# Adjusting the thickness of a film with (110) faces to reach a set electron affinity in LiInTe2 (I-42d)

We sought the thickness of a film with (110) faces at which the electron affinity of LiInTe2 (I-42d) reaches 4.003 eV to within 0.009 eV, using PBE calculations in Quantum ESPRESSO. Runs are available at 6.9, 9.2, 11.5 and 13.8 Å and at no other settings.

The search started at 9.2 Å, where the value obtained was 3.939 eV.

The result lies below the target. To establish the trend, a second point was calculated at 6.9 Å, giving 3.827 eV.

The last step moved in the wrong direction, so the next calculation was made on the other side, at 11.5 Å. It gave 3.968 eV.

As the shift was in the right sense but too small, the search continued to 13.8 Å, where the value was 4.000 eV.

The result is within the tolerance, and no further runs were needed. In total the search took four runs.

The following table gathers every run mentioned in this section, arranged in the order in which each was made.

| thickness (Å) | electron affinity (eV) |
|---|---|
| 9.2 | 3.939 |
| 6.9 | 3.827 |
| 11.5 | 3.968 |
| 13.8 | 4.000 |